The task for Sb2TeSe2 (single layer) is to find the biaxial strain in its plane that brings its mean nearest-neighbour distance to 2.9679 Å, within 0.0020 Å, using rev-vdW-DF2 calculations in CP2K 2026.2. Runs can be done at 0, +1.5, +3 and +4.5 % only.

Run 1, at +4.5 %, comes out at 2.9995 Å. Current result is too high, and stretching a crystal usually moves its atoms apart. That points to +3 %, which comes out at 2.9836 Å. A straight line through the last two runs reaches the target near +1.5 %. The nearest available setting is +1.5 %, which gives 2.9682 Å. Close enough to 2.9679 Å. Done after three runs.